Using PBEsol in the unnamed code, we searched for the thickness of a film with (11-20) faces that brings the work function of Hf2AsP (P6_3/mmc) to 4.684 eV, with a tolerance of 0.030 eV. The set of settings we were able to run comprises 3.7, 5.5, 7.4 and 9.2 Å and nothing else.

We began at 7.4 Å and obtained 4.105 eV. Since the value was below the target and one run alone gave no indication of direction, we tried 9.2 Å next and obtained 4.008 eV. The last step went the wrong way, so we moved to the other side, to 5.5 Å, which gave 4.119 eV. That step was in the right direction but fell short, and going on to 3.7 Å gave 4.681 eV. That is close enough to the target of 4.684 eV, and no further runs were needed.